Aim of this experiment: find the strain along [001] under uniaxial stress that brings the volume per atom of SrS (rock salt) to 27.884 Å³ (tolerance 0.020 Å³). Method: LAK, as implemented in VASP. Keep in mind that calculations are possible at -1, -0.5, 0, +0.5 and +1 % and at no other settings.

Run 1 is made at 0 %. Result: 28.045 Å³.

Known from physics: stretching a crystal usually gives it more volume. With the current value too high, the search moves to −0.5 % and obtains 27.945 Å³.

A straight line through the last two runs reaches the target at about −0.80 %. The nearest available setting is −1 %, which gives 27.846 Å³.

No available setting meets the tolerance. The target of 27.884 Å³ falls between the results for the neighbouring settings −1 % and −0.5 %, yet both miss it by too much. Closest is −1 %, which gave 27.846 Å³. Interpolating linearly between the two results, the target would be reached at about −0.81 %.